Finding the biaxial strain in the (001) plane that gives HfTiSi2Ge2 (F222) a chosen volume per atom

Our target is a volume per atom of 17.0 Å³ for HfTiSi2Ge2 (F222), with a tolerance of 0.1 Å³. The setting we vary is the biaxial strain in the (001) plane, and each run uses PBE in CP2K. Only the settings -2.4, -1.2, 0, +1.2 and +2.4 % can be used for runs.

The search begins with a run at 0 %, which gives 16.3 Å³.

The current value is too low. Since stretching a crystal usually gives it more volume, the next setting has to lie on the side that corrects this, which is +2.4 %. It gives 16.9 Å³. With that, the target is reached within the tolerance and the workflow stops.